The aim is to find the strain along [001] under uniaxial stress at which Nb2O5 (C2/m) has a minimum optical phonon frequency of 112.98 cm⁻¹, to within 0.70 cm⁻¹. Each trial setting is calculated with PET-OMat-S using UPET. Runs are available at -3, -2, -1 and 0 % and at no other settings.

The search opens with a run at 0 %, which gives 117.10 cm⁻¹.

With the first run at a limit of the range and its value too high, the remaining choices all lie on one side. The run at -2 % yields 111.75 cm⁻¹.

Since the results at -2 % and 0 % bracket the target, we try -1 %, which lies between the two, and get 115.23 cm⁻¹.

Since -2 % and -1 % are neighbours among the available settings and the target of 112.98 cm⁻¹ lies between their results, there is nothing further to try. Neither result is within the tolerance. The nearer one belongs to -2 %, at 111.75 cm⁻¹. Interpolating linearly between them, the target would be met at roughly -1.6 %.